Tuning the density of AlIn2N3 (P3m1) by biaxial strain in the (0001) plane

For AlIn2N3 (P3m1), the biaxial strain in the (0001) plane is sought at which the density equals 5.950 g/cm³ to within 0.020 g/cm³. The runs are done with PBE in VASP. Runs are available only at -2, -1, 0, +1 and +2 %.

The first run, at 0 %, gives 5.819 g/cm³.

So far the value was too low. The next setting, -2 %, lies on the side indicated by the fact that stretching a crystal usually lowers its density. Its result was 5.986 g/cm³.

The results at -2 % and 0 % bracket the target. At -1 %, between them, the value is 5.901 g/cm³.

No available setting meets the target of 5.950 g/cm³. The results for the neighbouring settings -2 % and -1 % bracket it, but both lie outside the tolerance. -2 % comes closest, at 5.986 g/cm³. A straight line between the two results crosses the target near -1.6 %.

The following table gives every run described above, in order of execution.

| strain (%) | density (g/cm³) |
|---|---|
| 0 | 5.819 |
| -2 | 5.986 |
| -1 | 5.901 |